Our task concerns AlPb2BiO6 (Fm-3m). We look for the pressure at which its volume per atom is 12.6 Å³, within 0.1 Å³. The calculations use SevenNet-l3i5 and run in SevenNet. Keep in mind that only a few settings are available. They are 0, 4, 8 and 12 GPa.

We begin at 0 GPa. The first run gives 13.3 Å³. The current value is too high. Here the physics helps, since pressure lowers the volume per atom. The next setting is therefore 8 GPa. It gives 12.7 Å³. This result is within the tolerance. No more runs are needed.